This section follows a search for the thickness of a film with (010) faces that brings the work function of TiSi (Cmmm) to 3.594 eV, with a tolerance of 0.004 eV, based on PBE runs in GPAW. Runs are available at 4.2, 8.4, 12.6 and 16.7 Å and at no other settings, which means the setting in question can only be one of these.

A first calculation at 12.6 Å yields 3.580 eV. This is too low, and since one run alone does not show which way to go, a second run is made at 4.2 Å, giving 3.658 eV.

Since the results at 4.2 Å and 12.6 Å bracket the target, 8.4 Å, which lies between them, is tried next. It gives 3.595 eV. That is close enough to 3.594 eV to fall within the tolerance, and no further runs were needed.

Each run mentioned above appears in the table that follows, listed in the sequence in which it was made.

```
thickness (Å)	work function (eV)
12.6	3.580
4.2	3.658
8.4	3.595
```